### Finding the biaxial strain in the (100) plane that gives Hf3SiO8 (Immm) the wanted mean nearest-neighbour distance

I looked for the biaxial strain in the (100) plane that brings the mean nearest-neighbour distance of Hf3SiO8 (Immm) to 1.8880 Å, within 0.0010 Å, using r2SCAN in VASP. The calculations can only be done at -2.25, -1.5, -0.75 and 0 %. Any answer has to come from that set.

At 0 %, the first calculation comes out at 1.9081 Å. As the value is too high and stretching a crystal usually moves its atoms apart, the search shifts to −0.75 %. That run gave 1.9010 Å. Drawing a straight line through the last two results puts the target at roughly −2.12 %. The closest available setting, −2.25 %, gives 1.8875 Å. This one is inside the tolerance, which ends the search.